We wish to know the pressure at which the product of resistivity and mean free path of LuH2 (fluorite) comes to 13.26 ×10⁻¹⁶ Ω m², give or take 0.03 ×10⁻¹⁶ Ω m². Calculations with r2SCAN, carried out in the unnamed plane-wave code, will settle the question. The calculations can be carried out only at the following settings: 0, 2, 4 and 8 GPa.

We begin at 4 GPa and obtain 13.58 ×10⁻¹⁶ Ω m². The value is above the target. One run alone does not show the direction to move in, so we try 8 GPa next and obtain 13.28 ×10⁻¹⁶ Ω m². That result is close enough to the target of 13.26 ×10⁻¹⁶ Ω m², and the search ends after two runs.